AgNbO3 (cubic perovskite): determination of the pressure required for a specified shortest interatomic distance

The task is to find the pressure at which the shortest interatomic distance of AgNbO3 (cubic perovskite) reaches 1.979 Å, to within 0.001 Å. Calculations with PBEsol in the unnamed plane-wave code are used to answer it. Only the settings -2, -1, 0, 0.3, 0.7, 1.5, 3, 5 and 10 GPa are available for calculation.

A first calculation at 10 GPa yields 1.947 Å. It is known that pressure usually brings the atoms closer together. As the present value is too low, the next run uses 5 GPa, which returns 1.960 Å.

A straight line through the last two runs reaches the target at about -2.31 GPa. The nearest available setting is -2 GPa, which gives 1.982 Å. The last two runs, joined by a straight line, point to about -1.05 GPa. The run at -1 GPa, the nearest available, gives 1.978 Å. That is close enough to the target, and the search stops at this point.

The runs described above are listed below in the order in which they were carried out.

```
pressure (GPa)  shortest distance (Å)
10                              1.947
5                               1.960
-2                              1.982
-1                              1.978
```